# The defect formation energy of selenium vacancies in crystals that contain sulfur and the search for a target value

This part of the report searches 14 selenium vacancies in crystals that contain sulfur for one with a defect formation energy of 3.070 eV, within 0.040 eV, and the defect formation energy of each candidate is calculated in turn with PBE+D3(BJ) in GPAW 26.7.0.

The maximum shift of a host atom of each candidate is already known from earlier calculations and is listed in the table below.

```
candidate	crystal structure	defect	max. shift of a host atom (Å)
Mo2Se3S	P3m1	Se vacancy (site 3 of 3), cell of 23 atoms	0.04
Mo2SeS3	P3m1	Se vacancy, cell of 23 atoms	0.05
In4Se3S	P3m1	Se vacancy (site 2 of 3), cell of 31 atoms	0.27
Ga8Se7S	P3m1	Se vacancy (site 2 of 7), cell of 47 atoms	0.38
WMoSe3S	P3m1	Se vacancy (site 1 of 3), cell of 23 atoms	0.04
ZrSeS	P-6m2	Se vacancy, cell of 23 atoms	0.53
Ga3InSe3S	P3m1	Se vacancy (site 3 of 3), cell of 31 atoms	0.19
Ga8Se5S3	Cm	Se vacancy (site 1 of 5), cell of 31 atoms	0.45
VMoSe3S	P3m1	Se vacancy (site 3 of 3), cell of 23 atoms	0.06
WMo3Te2Se3S3	Pm	Se vacancy (site 3 of 3), cell of 23 atoms	0.05
W2Se3S	P-6m2	Se vacancy (site 1 of 3), cell of 35 atoms	0.09
Ga2SeS	P3m1	Se vacancy (site 1 of 4), cell of 47 atoms	0.38
Nb2TeSeS2	P3m1	Se vacancy, cell of 23 atoms	0.26
Nb2SeS3	P3m1	Se vacancy, cell of 23 atoms	0.38
```

Since earlier results for selenium vacancies in crystals that contain sulfur show that a larger maximum shift of a host atom generally comes with a lower defect formation energy, this was used as a guide in the search. The first candidate is the Se vacancy in Ga3InSe3S, whose defect formation energy comes out as 2.957 eV. Because the last result is too low, the Se vacancy in VMoSe3S was taken next, as its maximum shift of a host atom of 0.06 Å is smaller, and the calculation gives 2.986 eV. The value is below the target, so the search moves to a candidate with a smaller maximum shift of a host atom. This is the Se vacancy in Mo2Se3S, whose maximum shift of a host atom is 0.04 Å, and it gives 3.075 eV. This meets the target of 3.070 eV within the tolerance, so the search ends with this crystal after three runs.